Take Ga2TeSe (P6_3mc). We change its number of layers until the band gap is 1.76 eV, within 0.06 eV. The calculations are r2SCAN+D3(BJ), done in GPAW. Nothing between the listed points is computed. The available settings are 1, 2, 3 and 4 layers.

First try: 4 layers. That gives 0.66 eV.

At the extreme setting used first, the computed value is too low. The remaining settings lie on a single side, and 3 layers is taken next. It gives 1.01 eV.

We moved toward the target but stopped short. The next run is at 2 layers, further on. That gives 1.39 eV.

Still short of the target, though moving the right way. At 1 layer we get 1.78 eV.

That result falls inside the tolerance. The search ends here, with four runs in total.

Below is the full list of runs. Each row is one run, in the order it was made.

```
layers  band gap (eV)
4                0.66
3                1.01
2                1.39
1                1.78
```